Search for a surface energy target among films that contain indium

Among 14 films that contain indium, a crystal is sought whose surface energy is 0.322 J/m² ± 0.020 J/m². Candidates are calculated one by one with SevenNet-l3i5 in SevenNet. The table lists the mean nearest-neighbour distance of each candidate as obtained in earlier calculations.

\begin{tabular}{lrrr}
\hline
candidate & crystal structure & film & mean nearest-neighbour distance (Å) \\
\hline
Ga3In2As5(11-20) & R3m & 4.2 Å & 2.47 \\
In6SbAs3P2(10-10) & P31m & 12.9 Å & 2.62 \\
InP(110) & zinc blende & 16.8 Å & 2.56 \\
MgAlInO4(11-20) & R3m & 8.2 Å & 1.93 \\
AlGa2InP4(010) & Cm & 9.9 Å & 2.38 \\
Ba3In2O6(101) & I4/mmm & 12.4 Å & 2.28 \\
InNi2Bi(100) & Pmn2\_1 & 6.1 Å & 2.58 \\
In3SbAsP(11-20) & P3m1 & 8.7 Å & 2.67 \\
TaInS2O2(100) & Cmmm & 10.1 Å & 2.13 \\
Ga4InAs5(100) & Imm2 & 4.1 Å & 2.44 \\
In2SbAs(100) & P-4m2 & 20.4 Å & 2.76 \\
InAlSb2(11-20) & P3m1 & 4.5 Å & 2.70 \\
AlInAs2(10-10) & P-3m1 & 13.3 Å & 2.64 \\
Al3In2As3P2(11-20) & R3m & 6.2 Å & 2.45 \\
\hline
\end{tabular}

The choice is guided by earlier results for films that contain indium, in which a larger mean nearest-neighbour distance was mostly accompanied by a lower surface energy.

Run 1: AlGa2InP4(010), 0.628 J/m². The value is above the target, which calls for a larger mean nearest-neighbour distance. In3SbAsP(11-20), at 2.67 Å, gives 0.353 J/m². A straight line through the last two results puts the target at a mean nearest-neighbour distance of about 2.70 Å. Of the crystals left, InAlSb2(11-20) comes nearest, with 2.70 Å, and gives 0.330 J/m². The tolerance is met, and this crystal is the one looked for. The search took three runs.